My question here is simple: what strain along [001] under uniaxial stress brings the volume per atom of SnO2 (rutile) to 11.908 Å³, give or take 0.006 Å³? To find out, I ran rigid-ion Morse calculations in LAMMPS. The settings available to me were limited to -1, -0.5, 0, +0.5 and +1 %.

My first run, at 0 %, gives 11.966 Å³. So far the value was too high. It is well established that stretching a crystal usually gives it more volume, so the next setting to try was -0.5 %, and it gave 11.939 Å³. A straight line through the last two runs reaches the target at about -1.07 %. The nearest setting available is -1 %, and it gives 11.911 Å³. At -1 %, the result of 11.911 Å³ is close enough to 11.908 Å³. It took three runs.